Using MACE with MACE-MPA-0, we searched for the share of S replaced by Se that brought the volume per atom of LiAlS2 (R3m) to 23.61 Å³, within a tolerance of 0.20 Å³. Only the settings 0, 25, 75 and 100 % were available for the calculations.

At 25 %, the initial run resulted in 21.15 Å³. The first value was too low. To find the direction of change, a run at 100 % was added, yielding 23.67 Å³. The result was accordingly accepted as matching the target of 23.61 Å³, and the search was stopped.